For IrRuO4 (P-42_1m), the biaxial strain in the (110) plane is sought at which the strain normal to the plane equals 1.54 %, within 0.20 %. Calculations with r2SCAN, carried out in VASP 6.6.1, provide the answer. Only the settings -3, -1.5, +1.5 and +3 % are accessible to calculation.

At -1.5 %, the starting point, the result is 0.79 %.

At this stage the result is too low. It is known that a crystal that is stretched in a plane usually gets thinner across it, and the search therefore moves to -3 %, where the value is 1.66 %. The result is thus close enough to the target, and the search is complete after two runs.